## A search among crystals of space group R-3m for a chosen formation energy

To find a crystal among 10 crystals of space group R-3m with a formation energy of -1.7345 eV/atom, within 0.0600 eV/atom, the candidates were calculated one by one with PBEsol, using VASP 6.6.1. Before the search, the mean nearest-neighbour distance of every candidate was available from earlier work, and these values were tabulated as follows.

```
candidate,mean nearest-neighbour distance (Å)
Ca2Ga2HgO6,1.912
Na2Li2SeO,2.400
Cs2LiInCl6,2.744
Ti5Al2C3,2.243
Sr2Zn4InTl,3.038
CoNi2Ru,2.475
CaTi4O8,2.015
Zr5C2N3,2.285
Nb2AlC,2.346
Ta3Mo2,2.740
```

The choice was guided by earlier results for crystals of space group R-3m, in which a larger mean nearest-neighbour distance mostly went with a higher formation energy.

For the first candidate, Zr5C2N3, the calculation gave a formation energy of -1.5743 eV/atom. Since the result was too high, the next candidate was chosen with a smaller mean nearest-neighbour distance. This was Ti5Al2C3 (2.243 Å), which gave -0.8092 eV/atom. The result for Ti5Al2C3 moved away from the target, against the rule of thumb, which showed that the mean nearest-neighbour distance was not all that mattered. The search was continued. Since the result was too high, the next candidate was chosen with a smaller mean nearest-neighbour distance. This was Ca2Ga2HgO6 (1.912 Å), which gave -1.6981 eV/atom. This crystal met the target within the tolerance, which concluded the search after three runs.